Finding the volume per atom that gives Rh (diamond) a chosen pressure

Calculations with RPBE in the unnamed code are used to find the volume per atom at which the pressure of Rh (diamond) comes to 11.8 GPa, within 1.0 GPa. Only the settings 18.934, 19.795, 20.655, 21.516 and 23.237 Å³ are available for runs.

The result of the first run, at 18.934 Å³, is 20.3 GPa. It is known that a smaller volume means a higher pressure. As the value obtained so far is too high, the search moves to 19.795 Å³, and the result there is 11.7 GPa. The target, 11.8 GPa, is reached within the tolerance, so the search ends. An interpolation between the runs places the exact value of 11.8 GPa at about 19.785 Å³.